## Search over pressure for a target minimum direct gap in Sc2Ge2Te5 (P-3m1)

The aim here is to find the pressure at which the minimum direct gap of Sc2Ge2Te5 (P-3m1) reaches 1.40 eV within 0.03 eV, using PBEsol0 calculations in VASP 6.6.1. Each structure entered these calculations after a prior relaxation with rev-vdW-DF2. Runs are available at 0, 2, 4, 6 and 8 GPa and at no other settings, which means the setting in question can only be one of these.

A first calculation at 0 GPa yields 1.70 eV.

With the first run placed at an extreme setting and its result too high, the remaining choices all lay on one side of it. The search therefore continued with 4 GPa, and the result there was 1.41 eV.

After two runs, the setting 4 GPa gives 1.41 eV and thus meets the target of 1.40 eV.